Choosing the biaxial strain in the (001) plane that gives ScN (rock salt) a wanted density

Here the task is to find which biaxial strain in the (001) plane gives ScN (rock salt) a density of 4.26 g/cm³, within 0.01 g/cm³, and SevenNet-l3i5 calculations in SevenNet do the work. Now, runs can be done at 0, +0.75, +1.5 and +2.25 %, but not at any other setting.

Beginning at +1.5 %, the result is 4.18 g/cm³. What we have so far is too low. Physics helps here: stretching a crystal usually lowers its density. Following that, the next setting is 0 %, and it gives 4.27 g/cm³. That result is within the tolerance, and the search ends.